Cu2Ir2W3Mo (Pm): the biaxial strain in the (010) plane required for a specified density of states near the Fermi level

Calculations with PBEsol in CP2K 2026.2 were used to establish the biaxial strain in the (010) plane at which Cu2Ir2W3Mo (Pm) attained a density of states near the Fermi level of 0.73 states/eV per atom, with a tolerance of 0.01 states/eV per atom. The geometries used here were taken from earlier relaxations with r2SCAN. The grid of settings comprised -3, -1.5, 0, +1.5 and +3 % only.

A first calculation was made at 0 % and gave 0.70 states/eV per atom. A second run was needed to determine the direction, because the value was too low. At +3 % it gave 0.78 states/eV per atom.

The straight line through the previous two runs crossed the target at about +1.1 %. At +1.5 %, the setting nearest to this, the value was 0.73 states/eV per atom. This agreed with the target of 0.73 states/eV per atom within the tolerance, and no more runs were needed after three runs.